### Searching crystals that contain oxygen for a target refractive index

Which of 11 crystals that contain oxygen had a refractive index of 2.378, within 0.020? To find out, we calculated the refractive index of one candidate at a time, using LDA in VASP. We began by looking up the minimum direct gap of each candidate, which earlier calculations had already provided. These values are collected here.

```
candidate  structure  minimum direct gap (eV)
Sr3P2O8         R-3m                      5.9
ZrO2        I4_1/amd                      4.1
ScTaSi2O8      I-4m2                      4.0
ScTaO4         I-4m2                      2.9
HfO2        I4_1/amd                      4.6
LaAl2BiO6        R32                      2.9
ScTaO4         P-4m2                      2.9
Ba2ZrSnO6      Fm-3m                      4.4
Ca2CdO3        P-3m1                      2.9
VAlO4           Cmcm                      3.1
ZrTiO4         I-4m2                      2.5
```

We used a trend seen in earlier results for crystals that contain oxygen: those with a larger minimum direct gap mostly had a lower refractive index. This guided which candidate we picked. We began with Ca2CdO3 and obtained a refractive index of 2.095. The result was below the target. We therefore picked ZrTiO4, with a smaller minimum direct gap of 2.5 eV, and got 2.369. This crystal met the target of 2.378 within the tolerance, so we stopped.